# Finding the strain along [001] under uniaxial stress that gives GaIn3Te2Se2 (F222) a chosen uniaxial stress

We want to find the strain along [001] under uniaxial stress at which GaIn3Te2Se2 (F222) has a uniaxial stress of 0.582 GPa, give or take 0.060 GPa. To get there we run PET-MAD-S 1.6 calculations in UPET. The list of possible settings is short: -2, -1, +1 and +2 %. Nothing outside that list can be run.

A first run at -2 % gives -0.635 GPa. The value so far is too low. We know that more stretching needs more tensile stress, so the next setting should be on the side this points to. That is +1 %, and it gives 0.319 GPa. From the last two runs, a linear estimate says about +1.8 %. We go to +2 %, as close as we can get, and the result is 0.609 GPa. That falls within the tolerance, so we are done.